**Finding the pressure that gives BN (zinc blende) the wanted mean nearest-neighbour distance**

The question here is what pressure brings the mean nearest-neighbour distance of BN (zinc blende) to 1.542 Å, to within 0.001 Å. Calculations with PBEsol in Quantum ESPRESSO answer it. Calculations were possible at 0, 4, 8 and 16 GPa, and at no other settings.

The first calculation, at 4 GPa, gives 1.557 Å.

The value so far is too high. Since pressure usually brings the atoms closer together, the next run goes to 16 GPa, which gives 1.542 Å. Good enough. The search ends here, after two runs in total.